Locating a desired elastic constant C33 among crystals of three elements

Which of 10 crystals of three elements has an elastic constant C33 of 164 GPa, within 8 GPa? Candidates were calculated one after another with PET-OMat-S in UPET. For each candidate, the table below lists the volume per atom from earlier calculations.

```
candidate,structure,volume per atom (Å³)
MgCuO2,P3m1,11.3
VGaC2,P6_3mc,12.1
BaSc2Zr,P-6m2,29.3
B2SbP,P-4m2,14.8
KMgAs,P6_3mc,33.6
Cd6TeSe5,P3m1,30.9
Ca2ZnP2,I4/mmm,26.1
Zr2HfC,P6_3/mmc,18.5
Ag2PtIr3,P4mm,15.7
CaHfPd10,P6/mmm,17.7
```

Guided by earlier results for crystals of three elements, candidates were chosen on the basis that a larger volume per atom mostly goes with a lower elastic constant C33 among them.

1. The first candidate, B2SbP, gives an elastic constant C33 of 220 GPa.
2. With the value above the target, we turned to Zr2HfC, whose volume per atom is larger at 18.5 Å³, giving 181 GPa.
3. Next, BaSc2Zr was chosen for its larger volume per atom of 29.3 Å³, since the previous value was too high. It yields 62 GPa.
4. The result falls short of the target. Moving to a smaller volume per atom, we calculated Ca2ZnP2 (26.1 Å³) and obtained 107 GPa.

With the results in hand and the search rule applied, the wanted crystal is expected to have a volume per atom between 18.5 Å³ and 26.1 Å³. Among the candidates not yet tried, none lies in that range, and the search therefore ends here. The closest value was found for Zr2HfC, namely 181 GPa.